This report covers a search among 10 crystals of space group I-42d that contain tellurium for a Debye temperature of 302.8 K within 6.0 K. Each candidate is calculated separately with PET-OMAD-S in UPET. The mean nearest-neighbour distance of each candidate is known from earlier calculations and is listed below.

| candidate | mean nearest-neighbour distance (Å) |
|---|---|
| LiAlTe2 | 2.6506 |
| Be2TeSe | 2.2852 |
| InCuTe2 | 2.6248 |
| CuBTe2 | 2.3494 |
| MgHgTe2 | 2.7953 |
| AlCuTe2 | 2.5780 |
| AgInTe2 | 2.7675 |
| LiInTe2 | 2.7433 |
| LiGaTe2 | 2.6494 |
| GaCuTe2 | 2.5726 |

The choice of candidates follows a trend seen earlier for crystals of space group I-42d that contain tellurium. Where the mean nearest-neighbour distance is larger, the Debye temperature is mostly lower. First candidate: AgInTe2. Calculated Debye temperature: 170.1 K. Too low. Moving to a smaller mean nearest-neighbour distance, GaCuTe2 (2.5726 Å) is calculated and yields 214.9 K. The result is too low. CuBTe2, with a smaller mean nearest-neighbour distance (2.3494 Å), follows and gives 301.8 K. That matches the target of 302.8 K, so this crystal is the one sought. The search is complete after three runs.